Choosing the pressure to tune the lattice parameter c of Ba2LaTaO6 (C2/m)

Question: which pressure gives Ba2LaTaO6 (C2/m) a lattice parameter c of 6.05 Å, to within 0.01 Å? Runs with the unnamed plane-wave code at the PBEsol level settle it. The calculations are limited to 0, 2.5, 5 and 10 GPa.

The run at 0 GPa comes first and gives 6.13 Å.
Because pressure usually shortens the lattice parameters, a result that is too high points to 5 GPa. That run gives 6.09 Å.
A linear estimate from the last two runs puts the target at about 10.0 GPa, so we run the closest setting, 10 GPa, and get 6.05 Å.
The result is within tolerance, which ends the search after three runs.